Question: which pressure brings the density of WTeSe3O3 (Cmm2) to 5.06 g/cm³, within 0.05 g/cm³? Method: LDA in VASP. The choice of setting is limited to 0, 1, 2, 3 and 4 GPa.

The first calculation is done at 4 GPa. It gives 5.83 g/cm³. The last result was too high. The choice of the next setting follows from the fact that pressure raises the density. That setting is 3 GPa. It yields 5.31 g/cm³. Still short of the target, though the last step helped. The search goes on to 2 GPa. There the value is 5.19 g/cm³. A linear estimate from the last two runs puts the target near 0.9 GPa. The run is made at 1 GPa, the closest available setting. The result is 5.06 g/cm³. The search ends here, after four runs. The result is within the tolerance.